Among 11 films that contain calcium, which one has a band gap of 3.7 eV, within 0.2 eV? To answer this, we calculate the band gap with PBEsol in VASP, one candidate after another. For each candidate, the mean nearest-neighbour distance has already been calculated. We collect these values here.

| candidate | crystal structure | film | mean nearest-neighbour distance (Å) |
|---|---|---|---|
| CaGeN2(110) | I-42d | 3.8 Å | 1.9102 |
| CaZnCdSb2(11-20) | P3m1 | 9.1 Å | 2.8071 |
| CaLi4N2(110) | I4_1/amd | 4.0 Å | 1.9246 |
| CaMgC2N4(010) | C2/m | 3.4 Å | 1.4622 |
| Ca3Br2F4(111) | – | 9 Å, Br at the surface | 2.4526 |
| CaCd(110) | CsCl type | 16.0 Å | 3.2190 |
| Ca2SnO4(010) | Pbam | 4.8 Å | 2.1019 |
| CaAg(100) | Cmcm | 4.0 Å | 2.8918 |
| CaCdAu2(110) | Heusler | 9.7 Å | 2.8993 |
| CaCdS2O8(010) | Amm2 | 10.4 Å | 1.6205 |
| CaAgAs(11-20) | P6_3/mmc | 4.4 Å | 2.7073 |

Among films that contain calcium, a larger mean nearest-neighbour distance mostly goes with a smaller band gap. We use this to guide the search.

A first calculation, for CaCd(110), gives a band gap of 0.0 eV.

The value is too low. A smaller mean nearest-neighbour distance is called for, so CaLi4N2(110) comes next (1.9246 Å). The result is 0.0 eV.

Too low. We move to a smaller mean nearest-neighbour distance and select CaCdS2O8(010), with 1.6205 Å. There the value is 3.6 eV.

The search is complete after three runs. This is the crystal sought.